For Al3Pt2 (P-3m1), the pressure is varied until the c-axis Drude plasma energy reaches 4.29 eV within 0.01 eV. Each run is a PBE calculation in VASP. Results are available for 0, 4, 8, 12 and 16 GPa, and nowhere in between.

At 0 GPa, the starting run gives 4.25 eV. With the first run at an extreme setting and a result below the target, there is no room to go further out. The search continues with 4 GPa and obtains 4.29 eV. With the target of 4.29 eV met within the tolerance, the search ends.